The question is which of 15 crystals of space group Cm has a Debye temperature of 438.3 K, within 10.0 K. The Debye temperature is calculated for one candidate at a time with PBE in VASP.

For each candidate we already have the mean nearest-neighbour distance from earlier calculations:

```
candidate,mean nearest-neighbour distance (Å)
Al2GaInSb4,2.7105
Ga4SbAsP2,2.4346
ScAlIn2N4,2.0204
ScAl2GaN4,1.9342
AlGaSbAs,2.5410
Al3Ga2InP6,2.3929
ZnCd3Te2Se2,2.6455
Y2ScNbO7,1.9787
In2SiGeO7,1.7746
Mg2Cd2TeSe3,2.6469
In3AsPN,2.3458
Cs3KSe6,2.8684
MgZn5O6,1.9964
AlGa2InO6,1.8976
Si10GeSn,2.3798
```

To choose the next candidate, it helps that for crystals of space group Cm a larger mean nearest-neighbour distance has mostly gone with a lower Debye temperature in earlier results.

Starting with In3AsPN, the calculated Debye temperature is 279.4 K.

Too low, so the next choice is Y2ScNbO7, whose mean nearest-neighbour distance is smaller at 1.9787 Å. The result is 390.7 K.

Drawing a straight line through the last two points, the target corresponds to a mean nearest-neighbour distance near 1.8217 Å. The nearest remaining crystal is In2SiGeO7 (1.7746 Å), which gives 445.2 K.

With this result the crystal counts as a match for 438.3 K, and no further candidates need to be checked.